Finding the right strain along [001] under uniaxial stress for a chosen mean nearest-neighbour distance in Li2O (antifluorite)

The aim is to find the strain along [001] under uniaxial stress that gives Li2O (antifluorite) a mean nearest-neighbour distance of 2.005 Å, within 0.001 Å. This is worked out with a series of calculations using rigid-ion Morse in LAMMPS. Results can be obtained for 0, +1.5, +3 and +4.5 % and nothing in between.

The first run, at 0 %, gives 2.002 Å.

Physics gives a clear hint here, since stretching a crystal usually moves its atoms apart. As the value so far is too low, the next step is +3 %, which yields 2.009 Å.

A straight line through the last two runs reaches the target at about +1.3 %. The nearest available setting is +1.5 %, which gives 2.005 Å.

That is close enough, and the search ends.

For reference, here are all the runs, in the order they were carried out.

```
strain (%)  mean nearest-neighbour distance (Å)
0                                         2.002
3                                         2.009
1.5                                       2.005
```